# Finding the share of Al replaced by Sn that gives AlP (wurtzite) the wanted maximum gap near the Fermi level

Here's a search for the share of Al replaced by Sn at which AlP (wurtzite) has a maximum gap near the Fermi level of 0.82 eV (tolerance 0.05 eV). All runs are LDA, done in VASP 6.6.1. Structural relaxation was done separately, with PBEsol, before any of these values were calculated. For reference, the setup only allows runs at 0, 5.56, 12.5 and 25 %.

The first run, at 5.56 %, gives 1.42 eV.

Too high. With only one point it isn't clear which way to move, so I tried 25 % next and got 0.79 eV. This one is inside the tolerance, which ends the search.